### Bulk modulus of CdSe (zinc blende) as a function of share of Se replaced by S

The aim here is to find the share of Se replaced by S at which CdSe (zinc blende) has a bulk modulus of 54.39 GPa, give or take 0.40 GPa. Each run uses PBEsol in Quantum ESPRESSO 7.5. Runs can be done only at 0, 25, 50, 75 and 100 %, and at no other settings.

We start at 50 %, which gives 56.50 GPa. Since the result is above the target and one run cannot show the way, the next run is at 25 %. It comes out at 54.32 GPa.

This is close enough to 54.39 GPa, and the search ends. To hit 54.39 GPa exactly, interpolation between the runs suggests about 25.8 %.